We are given 12 crystals that contain oxygen and need one with a shear modulus of 39.92 GPa, to within 3.00 GPa. Candidates are calculated one by one using PBEsol in Quantum ESPRESSO. From earlier calculations we already have the formation energy for every candidate:

```
candidate	structure	formation energy (eV/atom)
NaHO	Cmcm	-1.3559
MgGa2O4	spinel	-2.2208
CsClO3	R3m	-0.8664
Sc3InO	Pm-3m	-1.5939
NiSb2O6	P-31m	-1.1716
CsLiO	Cmcm	-1.3677
MgIr2O4	spinel	-1.0432
BeMoO4	F-43m	-2.2713
MgGa4CdO8	F-43m	-1.9583
ScAlGa2O6	R3	-2.6172
WO3	ReO3 type	-2.1635
SrCd3O4	Pm-3m	-1.4750
```

To guide the choice, we use a trend from earlier results for crystals that contain oxygen: those with a higher formation energy mostly have a lower shear modulus.

For SrCd3O4, the first candidate, the result is 55.77 GPa. Too high, then. Next is NiSb2O6, whose formation energy of -1.1716 eV/atom is higher, and it yields 67.31 GPa. Here the rule of thumb fails: NiSb2O6 lies further from the target, so more than formation energy matters. The search proceeds. To bring the value down, CsClO3 is calculated (formation energy -0.8664 eV/atom, higher): 8.42 GPa. A straight line through the last two results puts the target at a formation energy of about -1.0297 eV/atom. Of the remaining candidates, MgIr2O4 (-1.0432 eV/atom) comes nearest and gives 39.24 GPa. This is the crystal we were looking for, so the search ends.